The question for Ga4Bi2SbP (I-42m) is this: at which pressure does its change in volume per atom come to -2.22 %, within 0.20 %? Calculations with PBE+D3 in GPAW will tell us. Here the choice is limited: a run can be performed at 0.5, 1, 1.5 and 2 GPa, and at no other setting.

Starting at 1 GPa, we obtain -1.87 %.
Since the result is too high and one point does not reveal the direction, we try 1.5 GPa next and obtain -2.76 %.
The neighbouring settings 1 GPa and 1.5 GPa give results on either side of the target of -2.22 %, yet neither falls within the tolerance. The closer of the two is 1 GPa, with -1.87 %, and a straight line between the two results would reach the target at about 1.20 GPa.